Selecting from crystals that contain oxygen by longitudinal speed of sound

Among 11 crystals that contain oxygen, we seek one with a longitudinal speed of sound of 5.29 km/s (within 0.08 km/s). Candidates are calculated singly, with PBEsol in VASP, until one meets this.

For each candidate, the volume per atom is already known from previous calculations. These values are collected below.

| candidate | structure | volume per atom (Å³) |
|---|---|---|
| Sr2TaBiO6 | C2/m | 14.662 |
| PtGeO2 | R-3m | 12.187 |
| Lu2ScAlO6 | P4/mmm | 11.015 |
| LuYP2O8 | I-4m2 | 11.653 |
| Lu2Si2O7 | C2/m | 12.314 |
| Sr2ScTaO6 | Amm2 | 13.217 |
| GaIn3Cd2O8 | R-3m | 13.302 |
| SrMnSeO6 | P312 | 12.509 |
| B3AsO6 | C2 | 10.933 |
| Cs2CuAgO2 | C2/m | 27.289 |
| TiWO4 | Pmn2_1 | 10.756 |

Among crystals that contain oxygen, a larger volume per atom has mostly gone together with a lower longitudinal speed of sound in earlier results, and this is used to choose among the candidates.

The first candidate is B3AsO6, whose longitudinal speed of sound comes out as 5.72 km/s. Since the value exceeds the target, the next candidate should have a larger volume per atom. This is SrMnSeO6, at 12.509 Å³, which yields 6.37 km/s. With SrMnSeO6 the value moved in the wrong direction, which shows that volume per atom does not decide everything. The search continues. As the result lies above the target, the next choice is Sr2TaBiO6, with a larger volume per atom of 14.662 Å³. It gives 5.25 km/s. This crystal is therefore the one we were looking for, and no further candidates need checking.